**Lattice parameter b of FeRu (Cmmm) as a function of pressure**

PET-OMat-S calculations with UPET locate the pressure giving FeRu (Cmmm) a lattice parameter b of 4.307 Å (tolerance 0.005 Å). The accessible settings are restricted to 0, 4, 8, 12 and 16 GPa.

Starting at 0 GPa gives 4.367 Å.

The value is too high. Since pressure usually shortens the lattice parameters, the next setting is 4 GPa, which gives 4.338 Å.

A straight line through the last two runs reaches the target at about 8.3 GPa. The nearest available setting, 8 GPa, gives 4.310 Å.

This is within tolerance of the target, and no further runs are needed.